For Ge (diamond), at which share of Ge replaced by C does the volume per atom come to 24.2 Å³ within 0.9 Å³? This is settled by PBE calculations in GPAW 26.7.0. For reference, the available settings are 0, 12.5, 50, 75 and 100 %, and no others.

A first calculation at 75 % comes out at 8.8 Å³. As the value is too low and a single run gives no direction, the next run is at 50 %. It comes out at 12.3 Å³. The value moved towards the target without reaching it, so we go further, to 12.5 %, and get 20.6 Å³. That step helped but fell short, and the next run goes on to 0 %. Result: 24.0 Å³. Inside the tolerance, so no further runs are needed. Four runs in all.

Summary of the runs, in chronological order:

| share replaced (%) | volume per atom (Å³) |
|---|---|
| 75 | 8.8 |
| 50 | 12.3 |
| 12.5 | 20.6 |
| 0 | 24.0 |